**Searching crystals that contain indium for a given effective hole mass**

Among 10 crystals that contain indium I want to find one with an effective hole mass of 0.201 mₑ, within 0.020 mₑ. The effective hole mass is computed with PBE in FLEUR MaX-R8.1 for one candidate after another. I should add that the structures themselves were relaxed earlier with PBEsol, not with the method used for these values.

I start from the band gap of the candidates, which is known from earlier calculations:

```
candidate,band gap (eV)
AlInS3 (P6_3/mmc),1.21
Al2GaInS6 (R3),1.70
InBN2 (P-4m2),0.82
Sc2AlInN4 (P4/mmm),0.86
Y2Al3In3N8 (R-3m),1.47
KInS2 (R-3m),2.07
Al2GaInSb2As2 (Fmm2),0.30
YSc2InN4 (Pmm2),0.75
Lu3InN4 (I4/mmm),0.68
YAlIn2N4 (Pm),0.78
```

Within crystals that contain indium, earlier results point to a trend: the band gap and the effective hole mass mostly increase together. I choose the next candidate with this in mind.

The first candidate is YAlIn2N4. It gives 1.535 mₑ. That is too high, so I turn to a crystal with a smaller band gap: Lu3InN4, at 0.68 eV. It gives 0.302 mₑ. The result is too high. The next candidate should have a smaller band gap, so I take Al2GaInSb2As2, with 0.30 eV, and obtain 0.090 mₑ. So the search finds nothing. My results, read together with the rule behind the search, put the wanted band gap between 0.30 eV and 0.68 eV, yet I have no untried candidate in that range. For reference, the closest value was the one for Lu3InN4, 0.302 mₑ.